Target: a volume per atom of 25.61 Å³ for CuInS2 (I-42d), within 0.50 Å³. Setting to vary: share of S replaced by Te. Each value is calculated with HSE06 in VASP. Runs are possible only at 0, 25, 50, 75 and 100 %.

We start at 75 %. The result is 27.96 Å³.

The result lies above the target. To see which way to move, we run at 25 %. The value there is 23.45 Å³.

Draw a straight line through the last two points. It hits the target near 49 %. The next run is at 50 % and gives 25.78 Å³.

That is close enough to 25.61 Å³. We stop here.